Finding the pressure that gives Zn2Al3InO8 (R-3m) a wanted minimum direct gap

Using WC in Quantum ESPRESSO, we calculate the minimum direct gap of Zn2Al3InO8 (R-3m) at several values of the pressure until it reaches 3.067 eV, within 0.010 eV. Before these calculations, the structures were relaxed with r2SCAN, which is not the method used for the values themselves. Calculations are available only at 0, 4, 8 and 12 GPa, so the answer has to be chosen from among these settings.

The first run, at 0 GPa, gives 2.865 eV. We started at one end of the available settings, and the value there is too low. Only the settings on the opposite side can help, so the next run uses 4 GPa and yields 2.968 eV. Drawing a straight line through the last two results, we expect the target near 7.8 GPa. We therefore run at 8 GPa, the closest available setting, and obtain 3.065 eV. Since this lies within the tolerance of the target value, we stop here, having made three runs in total.